The task was to find, among 13 crystals of space group P3m1 that contain selenium, one whose formation energy was -0.4221 eV/atom within 0.0300 eV/atom. Candidates were calculated one at a time with LDA in CP2K 2026.2. Values of mean nearest-neighbour distance for all candidates were already available from earlier calculations:

```
candidate   mean nearest-neighbour distance (Å)
MgZnSe2                                  2.4589
Cd5HgTeSe5                               2.6333
GaIn3Se4                                 2.5828
Bi6Te5Se                                 3.0593
Al4TeSe2S                                2.4546
Zn6Te2Se3S                               2.4242
Zn4TeSeS2                                2.3561
SnPbSeS                                  2.7807
Bi2TeSe                                  3.0058
Ti2SeS3                                  2.4027
Cd2HgSeS2                                2.5321
Ge4TeSe3S4                               2.4929
Pb4TeSeS2                                2.7971
```

For crystals of space group P3m1 that contain selenium, a larger mean nearest-neighbour distance had mostly come with a higher formation energy in earlier results, so the search followed that trend.

The search began with Al4TeSe2S, at -0.6549 eV/atom.

This was too low, so the next candidate had a larger mean nearest-neighbour distance: Cd5HgTeSe5, at 2.6333 Å. It gave -0.4336 eV/atom.

It met the target of -0.4221 eV/atom, so no further crystals were examined.